Pressure as a control on the volume per atom of Co2PCl (R3m)

Using rev-vdW-DF2 in VASP, we searched for the pressure giving a volume per atom of 16.09 Å³ for Co2PCl (R3m), to within 0.06 Å³. Only the settings 0, 1, 2 and 4 GPa were accessible to the calculations.

A first run at 0 GPa gave 16.51 Å³. 1 GPa came next and gave 16.11 Å³. It was chosen because the value had been too high and pressure lowers the volume per atom. This was within the tolerance, and the search ended after two runs.